The task is to find the biaxial strain in the (001) plane that gives AlWO4 (C2/m) a volume per atom of 9.820 Å³, to within 0.020 Å³. The volume per atom is calculated with HSE06 in VASP. Only the settings -1.2, 0, +1.2 and +2.4 % can be computed.

Starting at 0 %, we obtain 9.870 Å³. The current value is too high. Since stretching a crystal usually gives it more volume, the setting should move accordingly. The next run uses -1.2 %. Its value is 9.747 Å³. The settings -1.2 % and 0 % are neighbours in the list of those available. The target of 9.820 Å³ lies between their results. Neither result falls within the tolerance. The closer of the two is 0 %, with 9.870 Å³. A straight line between the two results reaches the target at about -0.5 %.